The aim was to identify, among 12 films with (111) faces, a crystal whose surface energy is 0.79 J/m² to within 0.04 J/m², with each candidate calculated in turn by r2SCAN in GPAW.

From earlier calculations, the mean nearest-neighbour distance is available for all candidates. These values are listed below.

| candidate | crystal structure | film | mean nearest-neighbour distance (Å) |
|---|---|---|---|
| Ga2Au(111) | antifluorite | 14.0 Å | 2.63 |
| InAg3(111) | Cu3Au type | 9.6 Å | 2.93 |
| CaCl2(111) | fluorite | 7.6 Å | 2.90 |
| Cu2O(111) | Pn-3m | 7.3 Å | 1.84 |
| Rb2S(111) | antifluorite | 13.6 Å | 3.36 |
| Al2Au(111) | antifluorite | 13.9 Å | 2.58 |
| Sc(111) | fcc | 8.1 Å | 3.25 |
| CoSi2(111) | fluorite | 18.4 Å | 2.30 |
| CdF2(111) | fluorite | 12.5 Å | 2.33 |
| Ba2Si(111) | antifluorite | 13.9 Å | 3.48 |
| Ba(111) | fcc | 10.7 Å | 4.47 |
| K2S(111) | antifluorite | 17.0 Å | 3.20 |

Among films with (111) faces, a larger mean nearest-neighbour distance has mostly gone with a lower surface energy in earlier results, and the choice of candidates is guided by this. The search starts with Rb2S(111), which yields a surface energy of 0.17 J/m². As the result is too low, Al2Au(111) was taken next because of its smaller mean nearest-neighbour distance, 2.58 Å, and it gives 1.20 J/m². On a linear estimate from the two most recent results, the target corresponds to a mean nearest-neighbour distance near 2.89 Å. The closest remaining candidate is CaCl2(111), at 2.90 Å. Its result is 0.20 J/m². A linear estimate from the last two results places the target near a mean nearest-neighbour distance of 2.71 Å. The closest remaining candidate is Ga2Au(111), with 2.63 Å. It gives 0.77 J/m². With this result, the search has found the crystal it was looking for, after four runs.